**Picking out one of the crystals that contain tungsten by its shear modulus**

Out of 14 crystals that contain tungsten, which one has a shear modulus of 36.8 GPa within 2.0 GPa? Candidates are calculated one at a time with SevenNet-0 in SevenNet to answer this.

The table below lists the mean nearest-neighbour distance for each candidate, taken from earlier calculations.

| candidate | structure | mean nearest-neighbour distance (Å) |
|---|---|---|
| Hf3TaW2N6 | P-6 | 2.140 |
| CrWSi4 | Cmmm | 2.549 |
| TaNbWP3 | Amm2 | 2.495 |
| CoPtW8Si2 | P422 | 2.502 |
| W2Si3Ge | Amm2 | 2.634 |
| TiW3C2 | P6_3/mmc | 2.262 |
| NbW3Si7Ge | Imm2 | 2.618 |
| TiTaW2 | P4/mmm | 2.779 |
| Nb2VW3 | Cmmm | 2.675 |
| WGe2SnO8 | P2/m | 1.951 |
| W2MoSi6 | Fmmm | 2.611 |
| WMoN2 | P-3m1 | 2.192 |
| ZrHfRe2W2 | Imm2 | 2.793 |
| WSiGe | P4/mmm | 2.670 |

Since earlier results for crystals that contain tungsten show that a larger mean nearest-neighbour distance mostly comes with a lower shear modulus, that relation is used to decide which candidate to try.

First up is CoPtW8Si2, with a result of 55.4 GPa. The result is too high, so a crystal whose mean nearest-neighbour distance is larger comes next. That is Nb2VW3 (2.675 Å), which gives 40.6 GPa. That is too high, so the next candidate should have a mean nearest-neighbour distance that is larger: TiTaW2, with 2.779 Å. It gives 36.8 GPa. This crystal fits the requirement, so no further candidates need to be checked.